### Search over strain along [100] under uniaxial stress for a target transverse strain in Ni8W (I4/mmm)

The aim is to determine the strain along [100] under uniaxial stress for which Ni8W (I4/mmm) attains a transverse strain of 0.3 %, within a tolerance of 0.1 %. The calculations are carried out in UPET with PET-OMat-S. Calculations are available only at the following settings: -2.4, -1.2, +1.2 and +2.4 %.

At +1.2 %, the initial calculation yields -0.4 %.

So far the result is too low. It is known that a crystal that is stretched in one direction usually shrinks across it. The search therefore moves to -1.2 %, which yields 0.3 %. This value meets the target of 0.3 % within the tolerance, which concludes the search.